**Which of the crystals of space group I4/mcm that contain cobalt has the wanted elastic constant C33**

The task is to find, among 8 crystals of space group I4/mcm that contain cobalt, a crystal whose elastic constant C33 is 212.31 GPa to within 10.00 GPa. The elastic constant C33 is computed with PBEsol in the unnamed code, one crystal after another.

The table below lists the mean nearest-neighbour distance for each candidate, taken from earlier calculations.

| candidate | mean nearest-neighbour distance (Å) |
|---|---|
| CoPb2 | 2.814 |
| CoMo2 | 2.465 |
| In2Co | 2.649 |
| Al5Co | 2.489 |
| CoGe2 | 2.480 |
| Hf2Co | 2.657 |
| V2Co | 2.387 |
| Ta2Co | 2.544 |

Previous results for crystals of space group I4/mcm that contain cobalt indicate that the elastic constant C33 is mostly lower when the mean nearest-neighbour distance is larger. That helps us choose among the candidates. The first candidate is CoMo2, and its elastic constant C33 comes out as 469.76 GPa. The value exceeds the target, so Hf2Co, with a larger mean nearest-neighbour distance of 2.657 Å, comes next and gives 218.64 GPa. That makes it the crystal we set out to find.